## The density of FeCoNi (P3m1) as a function of share of Fe replaced by Pd

This section follows a search for the share of Fe replaced by Pd at which the density of FeCoNi (P3m1) equals 10.33 g/cm³ within 0.06 g/cm³, using PBEsol in Quantum ESPRESSO. Runs exist for 0, 33.3, 66.7 and 100 % and for no other settings, so the question has to be answered on this grid.

Our first run is at 33.3 %. It gives 9.45 g/cm³. We are below the target, and with only one run the way forward is not clear. At 100 % the value is 10.30 g/cm³. Since this lies within the tolerance, no further runs are needed. In total the search took two runs.